## Finding the biaxial strain in the (001) plane that gives Si3CO8 (C2) the wanted in-plane stress

The task is to determine the biaxial strain in the (001) plane that brings the in-plane stress of Si3CO8 (C2) to 1.53 GPa ± 0.20 GPa, by calculations with PBEsol in GPAW 26.7.0. Calculations are available only at -1.5, -0.75, +0.75 and +1.5 %.

The first run, at -0.75 %, gives -0.78 GPa. The value so far is too low. Since more stretching needs more tensile stress, the next setting is +0.75 %. It gives 0.74 GPa.

A straight line through the last two runs reaches the target at about +1.53 %. The nearest available setting is +1.5 %, which gives 1.45 GPa. The target was 1.53 GPa. This result is within the tolerance, so no further run is needed.